**Finding the biaxial strain in the (0001) plane that sets the mean nearest-neighbour distance of In2BAs3 (P3m1)**

The goal is a mean nearest-neighbour distance of 2.384 Å for In2BAs3 (P3m1), within 0.001 Å. We vary the biaxial strain in the (0001) plane and calculate with PET-OMAD-S in UPET 0.3.1. Calculations are available only at 0, +1, +2 and +3 %.

We start at 0 %. This gives 2.360 Å.
Because stretching a crystal usually moves its atoms apart, a result that is too low points to +1 %. That setting gives 2.367 Å.
A linear estimate from the last two runs gives about +3.4 %. We run at +3 %, the closest setting, and obtain 2.384 Å.
It matches the target of 2.384 Å within the tolerance. No further runs are needed.